The task: find the strain along [1-100] under uniaxial stress at which the volume per atom of SrTiO3 (P6_3/mmc) comes to 12.456 Å³, within 0.010 Å³. The runs use MACE-MPA-0+D3(BJ) in MACE. Only a limited set of settings is available. It consists of -1, 0, +1 and +2 %.

The first run, at +1 %, gives 12.424 Å³.

Here the result is too low. It is known that stretching a crystal usually gives it more volume. Following this, we try +2 %. It yields 12.482 Å³. The search ends without a match. Settings +1 % and +2 % are neighbours, and 12.456 Å³ falls between their results. Both miss the tolerance. Of the two, +2 % comes closest at 12.482 Å³. Linear interpolation puts the target near +1.6 %.